Calculations with PBEsol in VASP serve to establish the share of Al replaced by In at which Sc5Al3N8 (Cmm2) attains a lattice parameter c of 6.41 Å, within 0.01 Å. The available runs are restricted to the settings 0, 33.3, 66.7 and 100 %.

The search starts at 0 %, where the result is 6.11 Å. Because the initial run was made at the extreme setting and its value was too low, the search could continue in one direction only. At 33.3 % the value is 6.21 Å. A straight line through the last two runs reaches the target at about 100 %. The nearest available setting is 100 %, which gives 6.41 Å. The value is within the tolerance of the target, so the search stops here, after three runs in total.